### Searching crystals with the Heusler structure for a crystal with a wanted Sommerfeld coefficient

We search 12 crystals with the Heusler structure for one with a Sommerfeld coefficient of 32.45 mJ/(K²·mol of atoms) (to within 0.20 mJ/(K²·mol of atoms)), calculating candidates one by one with PBEsol+DMFT in w2dynamics. All structures had been relaxed with r2SCAN before these calculations. The DMFT results are for the paramagnetic state at 600 K.

Earlier calculations provide the following quasiparticle mass enhancements for the candidates.

```
candidate  mass enhancement
AlGaNi2                1.17
Al2NiAg                1.08
Al2CoIr                1.43
VGaNi2                 1.45
InCuPd2                1.01
TiCo2Ge                1.88
TaAlNi2                1.19
Al2NiCu                1.06
LiPd2Sn                1.01
TaCuRu2                1.13
NbAlCo2                2.07
NbCo2Ir                2.70
```

In earlier results for crystals with the Heusler structure, candidates with a larger quasiparticle mass enhancement were mostly those with a larger Sommerfeld coefficient. This informs which one we try next. The first result, for TiCo2Ge, is 6.26 mJ/(K²·mol of atoms). The result is below the target. Next is NbCo2Ir, with a larger quasiparticle mass enhancement of 2.70, giving 32.32 mJ/(K²·mol of atoms). This is the crystal we were after, which completes the search.